The question is at which biaxial strain in the (001) plane the band gap of Si3Ge3N8 (C2) reaches 2.91 eV, within 0.02 eV. Calculations with PBEsol in VASP 6.6.1 answer it. Runs are available only at -1.6, -0.8, 0, +0.8 and +1.6 %.

Starting at +1.6 %, the value is 2.68 eV. The opening run used the extreme setting at one end. Its result was too low. So the search moves inward to 0 %. This gives 2.92 eV. This meets the target of 2.91 eV within the tolerance. The search is complete. By interpolation between the runs, 2.91 eV itself would lie at about +0.067 %.